Finding the strain along [1-100] under uniaxial stress that gives HfTaAl3C4 (P-6m2) the volume per atom I want

The aim is to locate the strain along [1-100] under uniaxial stress for which the volume per atom of HfTaAl3C4 (P-6m2) comes to 11.50 Å³ within 0.01 Å³, using SevenNet-l3i5 in SevenNet 0.13.0. Runs are only possible at -1.6, -0.8, 0, +0.8 and +1.6 %, so the answer has to come from one of those settings.

At 0 %, the first result is 11.54 Å³. Because stretching a crystal usually gives it more volume, a result that is too high points toward −0.8 %. Running that setting gives 11.50 Å³. The result is within the tolerance, which ends the search after two runs.